Which of 10 crystals of space group R3m that contain sulfur has a formation energy of -0.80 eV/atom, within 0.02 eV/atom? To answer this, the candidates are calculated one at a time with PBE+D3(BJ) in Quantum ESPRESSO. The candidates and their known values of mean atomic mass are shown below.

| candidate | mean atomic mass (u) |
|---|---|
| InS | 73.4 |
| Al4TeSeS2 | 47.3 |
| BiSb3Te5S | 124.4 |
| Ga2SeS | 62.6 |
| AlInCdS4 | 54.6 |
| As4Te3S3 | 77.9 |
| In2SeS | 85.2 |
| Ga4TeSeS2 | 68.7 |
| Al2SeS | 41.2 |
| In4TeSe2S | 97.1 |

For crystals of space group R3m that contain sulfur, a higher mean atomic mass mostly goes with a higher formation energy. The search uses this as a guide. First, BiSb3Te5S is calculated. The result is -0.17 eV/atom. The value is too high. So the search moves to a lower mean atomic mass. The next candidate is AlInCdS4 (54.6 u), which gives -0.79 eV/atom. This crystal is the one sought. The search took two runs.